Task: find the biaxial strain in the (100) plane at which the band gap of Si2GeSn3N8 (Pm) reaches 1.00 eV, within 0.01 eV. Calculations with PBE in GPAW 26.7.0 answer this. Runs are possible only at -1, 0, +1 and +2 %.

The search begins at 0 %, with a result of 1.06 eV.
The result exceeds the target. A second run at -1 %, to find the direction, gives 1.09 eV.
The last two runs, joined by a straight line, meet the target at roughly +2.0 %. The next run is at +2 %: 0.93 eV.
A straight line through the last two runs reaches the target near +0.7 %. The nearest available setting, +1 %, gives 1.00 eV.
The target is met within the tolerance, which ends the search.